## SiGe (Pm): which biaxial strain in the (001) plane gave the minimum direct gap we were after

We used GPAW with HSE06@PBE to work out which biaxial strain in the (001) plane gave SiGe (Pm) a minimum direct gap of 0.803 eV, allowing 0.020 eV either way. All the crystal structures had been relaxed beforehand with PBE, and those were the structures the calculations used. Only the settings -1, 0, +1 and +2 % are admissible for the calculations.

Our first try was at 0 %, which came out at 0.920 eV.

That was too high, and from one run we could not tell which way to move, so we ran a second one at −1 %. It gave 0.927 eV.

That step went the wrong way, so we crossed to the other side and ran at +1 %. It gave 0.816 eV.

That fell inside the tolerance, and we were done after three runs.

All of the runs from above are collected in the table below, first to last.

```
strain (%),minimum direct gap (eV)
0,0.920
-1,0.927
1,0.816
```